A crystal with a set volume per atom, sought among crystals of space group Cmcm

Sought: which of 11 crystals of space group Cmcm has a volume per atom of 20.7 Å³, within 0.3 Å³. The volume per atom is calculated with PET-OMat-S in UPET, one candidate at a time. The candidates, with their known mean atomic mass:

| candidate | mean atomic mass (u) |
|---|---|
| CdSO4 | 34.7 |
| HfGe2 | 107.9 |
| NaPdSi2 | 46.4 |
| YbSi | 100.6 |
| TiGe2 | 64.4 |
| MnAl6 | 31.0 |
| CuAgS | 67.8 |
| ZrGe2 | 78.8 |
| NdGa | 107.0 |
| Ni3SiGe | 55.4 |
| CoNi2B3 | 34.8 |

Previous results for crystals of space group Cmcm indicate that a higher mean atomic mass mostly comes with a larger volume per atom. Candidates were chosen with this in mind.

First candidate: NdGa. Result: 26.5 Å³. Since the last value exceeds the target, a candidate with a lower mean atomic mass is chosen. CuAgS (67.8 u) gives 18.9 Å³. From a straight line through the two latest results, a mean atomic mass of about 77.1 u is expected to meet the target. ZrGe2, with 78.8 u, is nearest among the remaining ones. Result: 18.5 Å³. The rule of thumb fails for ZrGe2: its result lies further from the target. The mean atomic mass therefore does not decide alone. More candidates follow. To bring the result up, YbSi is calculated next, with a higher mean atomic mass of 100.6 u. It gives 20.6 Å³. This crystal meets the target. The search was completed in four runs.